GaBP2 (P3m1): biaxial strain in the (0001) plane required for a given Young's modulus

At which biaxial strain in the (0001) plane does the Young's modulus of GaBP2 (P3m1) come to 173.93 GPa, within 1.00 GPa? This is determined by calculations with PBEsol in Quantum ESPRESSO. Only 0, +1, +2 and +3 % are available as settings for the runs.

Run 1 at 0 %: 196.90 GPa.
Setting +1 % was chosen next. The first run, at the end of the available range, had given a value above the target, which leaves only settings on one side. The run with +1 % gives 189.62 GPa.
Fitting a straight line to the last two results puts the target near +3.2 %. A run at +3 %, the nearest available setting, yields 174.32 GPa.
This agrees with the target within tolerance, which ends the search.